Calculations with PET-MAD-S 1.6, run in UPET 0.3.1, are used here to find the pressure that brings the mean nearest-neighbour distance of CaF2 (fluorite) to 2.236 Å within 0.006 Å. The calculations can only be run at a fixed set of settings: 0, 5, 10 and 20 GPa.

Starting at 0 GPa, the calculation gives 2.361 Å. It is well established that pressure usually brings the atoms closer together. Given that the current value is too high, 10 GPa is the natural next choice, and it yields 2.287 Å. A straight line through the last two runs reaches the target at about 16.9 GPa. The nearest available setting is 20 GPa, which gives 2.236 Å. That meets the target: at 20 GPa, the value is 2.236 Å, after three runs in all.